## Reaching a target minimum direct gap in CaHf2O5 (Cmcm) by varying the biaxial strain in the (001) plane

Goal: a minimum direct gap of 5.296 eV for CaHf2O5 (Cmcm), within 0.010 eV, by choosing the biaxial strain in the (001) plane. Method: r2SCAN, run in VASP 6.6.1. Only the settings -1.5, -0.75, 0, +0.75 and +1.5 % are open to us.

At +1.5 %, the first run yields 5.193 eV.

The search starts at the edge of the range of settings. That first value is already too low. So every remaining candidate lies on one side. Next comes +0.75 %. The result is 5.291 eV.

That result is close enough to the target of 5.296 eV. The search stops here.